For PbS (rock salt), I want the biaxial strain in the (001) plane that puts the strain normal to the plane at −0.21 %, within 0.04 %. The runs use PBE in SIESTA 5.4.2. I could only run the calculations at -1.5, -0.75, +0.75 and +1.5 %.

The first run, at −1.5 %, gives 0.42 %. So far the result is too high, and a crystal that is stretched in a plane usually gets thinner across it. I therefore tried −0.75 % next and got 0.20 %. From a straight line through the last two points, the target should lie at about +0.65 %. The closest setting I can use is +0.75 %, and it gives −0.18 %. This falls within the tolerance, so I ended the search.